## Target mean nearest-neighbour distance among crystals that contain oxygen

The question is which of 10 crystals that contain oxygen has a mean nearest-neighbour distance of 1.848 Å, within 0.010 Å. The mean nearest-neighbour distance is calculated for one candidate at a time with vdW-DF in SIESTA.

Known values of mean atomic mass for all candidates are given in the following table.

```
candidate,structure,mean atomic mass (u)
Ta2O5,Cmmm,63
Ge2N2O,Cmc2_1,38
Si2N2O,Cmc2_1,20
Hf4C3O,Cmmm,96
IrWO5,Amm2,65
Ba2SrZrTi2O9,Cmmm,46
KTaO3,cubic perovskite,54
VAlO3,cubic perovskite,25
KLaHf2O6,I-42m,63
NaLiI6O16,P-4,44
```

Earlier results for crystals that contain oxygen show that those with a higher mean atomic mass mostly have a larger mean nearest-neighbour distance. This was used to guide the choice of candidates.

Si2N2O is calculated first, and its mean nearest-neighbour distance comes out as 1.694 Å. The value lies below the target, and a candidate with a higher mean atomic mass is taken: Ge2N2O (38 u), which gives 1.846 Å. The target of 1.848 Å is met within the tolerance, so this crystal is the one that was looked for.